Among 11 crystals that contain tungsten, we look for a Debye temperature of 258 K within 10 K, calculating one candidate after another with PET-OMat-S in UPET. The table below lists the mean atomic mass of each candidate, which is already known:

| candidate | mean atomic mass (u) |
|---|---|
| TaNbAl12W2 (Pmmm) | 60 |
| TiW2CN2 (Amm2) | 76 |
| NbW2Si5Sn (Cm) | 80 |
| AgW3 (P2/m) | 165 |
| WN (NiAs type) | 99 |
| TaWMoP3 (P3m1) | 92 |
| TaNbW2 (C2/m) | 160 |
| Cr2WMoN4 (Cm) | 55 |
| Ti2W5 (C2/m) | 145 |
| WO3 (P4/nmm) | 58 |
| IrRuW2O10 (Cm) | 59 |

For crystals that contain tungsten, earlier results link a higher mean atomic mass to a lower Debye temperature in most cases. Candidates are picked with this in mind.

The calculation for WN, the first candidate, yields a Debye temperature of 437 K.

Since the value is above the target, we turn to TaNbW2, with a higher mean atomic mass of 160 u. It returns 270 K.

A linear estimate from the last two results gives a mean atomic mass of about 164 u. The closest remaining candidate is AgW3, at 165 u, which yields 265 K.

The result is close enough to 258 K, and this crystal completes the search.